The biaxial strain in its plane is sought at which GeSeS (single layer) has a mean nearest-neighbour distance of 2.499 Å (tolerance 0.002 Å). Runs are done with PBE in CP2K. Only -1.6, -0.8, 0, +0.8 and +1.6 % are available as settings for the runs.

At +1.6 %, the first calculation yields 2.526 Å. The result so far is too high, and stretching a crystal usually moves its atoms apart. On that basis the search continues with 0 %, which returns 2.505 Å. The last two runs, joined by a straight line, point to roughly −0.46 %. Run at −0.8 %: 2.495 Å. The search stops here without a result inside the tolerance. The target, 2.499 Å, falls between the values from the neighbouring settings −0.8 % and 0 %. Setting −0.8 % gives the closest value, 2.495 Å. By linear interpolation, the target would be reached at about −0.48 %.